A target c-axis lattice thermal conductivity at 300 K among crystals that contain antimony

Which of 10 crystals that contain antimony has a c-axis lattice thermal conductivity at 300 K of 13 W/(m K), within 1 W/(m K)? To find out, I calculated the c-axis lattice thermal conductivity at 300 K with PET-OMat-S in UPET for one candidate after another.

Earlier calculations give the Debye temperature for all candidates. I list them below.

| candidate | elastic Debye temperature (K) |
|---|---|
| NaLi2LaSb2 (P-3m1) | 283 |
| Ga3SbP2 (I-4m2) | 329 |
| Ga4SbAs2P (R3m) | 304 |
| In3SbP2 (I-4m2) | 237 |
| GaSb (wurtzite) | 242 |
| AlGa2Sb3 (I-4m2) | 262 |
| Ga2BSbAs2 (P3m1) | 344 |
| AlGa2In2Sb5 (I-4m2) | 217 |
| Mg3Sb2 (P-3m1) | 215 |
| Al2InSb3 (P3m1) | 232 |

The choice of candidates follows earlier results for crystals that contain antimony: there, those whose Debye temperature is higher mostly have a c-axis lattice thermal conductivity at 300 K that is higher as well. First I calculated Ga4SbAs2P and got 11 W/(m K). Too low. I picked Ga3SbP2 next, with a higher Debye temperature of 329 K, and obtained 13 W/(m K). Since this result is within the tolerance, I stopped here. This is the crystal the search was for.